## Crystals that contain copper screened for melting point

Among 9 crystals that contain copper, one with a melting point of 970.0 K (tolerance 20.0 K) is sought. Each candidate is calculated in turn at the PBEsol level in Quantum ESPRESSO. A machine-learned potential gave a first melting point, which was then corrected to PBEsol.

Values of formation energy for each candidate, from earlier calculations, are listed below.

| candidate | formation energy (eV/atom) |
|---|---|
| Cu2ZnSnSe4 (I-42m) | -0.36 |
| CuInS2 (I-42d) | -0.52 |
| Cu2O (Pn-3m) | -0.38 |
| GaCuSe2 (I-42d) | -0.45 |
| Cu2ZnSnS4 (I-42m) | -0.49 |
| Cu2HgGeS4 (I-42m) | -0.34 |
| Cu2HgSnSe4 (I-42m) | -0.25 |
| CdCu2SnSe4 (I-42m) | -0.34 |
| GaCuS2 (I-42d) | -0.62 |

Earlier results show that melting points of crystals that contain copper mostly fall as their formation energies rise. The choice of candidates follows this. Cu2ZnSnSe4 is calculated first and gives 781.5 K. Too low. Moving to a lower formation energy, the next run is Cu2ZnSnS4 (formation energy -0.49 eV/atom), with a result of 979.0 K. With this result the target of 970.0 K is met. This is the crystal sought.